Finding the pressure that gives Ti4Mo2CN (P-3m1) a chosen density

What pressure brings the density of Ti4Mo2CN (P-3m1) to 6.614 g/cm³? We accept anything within 0.010 g/cm³ and find it with PBE calculations in Quantum ESPRESSO. The settings we can run are 0, 2, 4 and 8 GPa, and those are the only ones available to us.

Starting at 0 GPa, we get 6.356 g/cm³.

The value so far is too low. We know that pressure raises the density, so the next setting should be on the side this points to. That is 2 GPa, and it gives 6.424 g/cm³.

A straight line through the last two runs reaches the target at about 7.6 GPa. The nearest setting we can use is 8 GPa, and it gives 6.615 g/cm³.

This result is close enough to the target of 6.614 g/cm³, which ends the search.

The table below lists every run from this section, in the order we ran them.

```
pressure (GPa)  density (g/cm³)
0                         6.356
2                         6.424
8                         6.615
```